# Which of the films that contain germanium has the wanted work function

This part records a search among 13 films that contain germanium for a work function of 4.54 eV, within 0.03 eV. Each candidate was calculated on its own with PBE in VASP. The table below lists the mean nearest-neighbour distance of each candidate, taken from earlier calculations.

| candidate | crystal structure | film | mean nearest-neighbour distance (Å) |
|---|---|---|---|
| Zr2Pt2SiGe(11-20) | R3m | 6.5 Å | 2.5737 |
| W2Si3Ge(010) | Amm2 | 6.9 Å | 2.5437 |
| Pd2SiGe(100) | Pmn2_1 | 6.9 Å | 2.4319 |
| TiVSi3Ge(100) | C2 | 8.3 Å | 2.4892 |
| NiPdGe2(100) | Pmn2_1 | 5.3 Å | 2.3868 |
| Si3GeSnC3(11-20) | P3m1 | 6.8 Å | 1.9411 |
| Si2GeC(11-20) | P3m1 | 5.3 Å | 1.9949 |
| NiPdGe(11-20) | P3m1 | 6.1 Å | 2.3923 |
| Mn2SiGe(100) | P2_1 | 13.9 Å | 2.3584 |
| TiPtGe2(010) | Pmc2_1 | 19.4 Å | 2.5594 |
| ZrSiGe(010) | Fdd2 | 11.4 Å | 2.6390 |
| LaPt2SiGe(100) | P4/nmm | 6.5 Å | 2.6025 |
| CoNiSiGe(100) | P2_1 | 9.1 Å | 2.3394 |

Among films that contain germanium, the earlier calculations mostly pair a larger mean nearest-neighbour distance with a smaller work function. I applied this rule only to films that contain germanium when choosing the next candidate. For the first candidate, Zr2Pt2SiGe(11-20), I obtained 4.01 eV. That is too low, so I moved to a crystal with a smaller mean nearest-neighbour distance: CoNiSiGe(100), at 2.3394 Å. It gave 4.53 eV. This crystal is the one I was looking for, so the search ends here.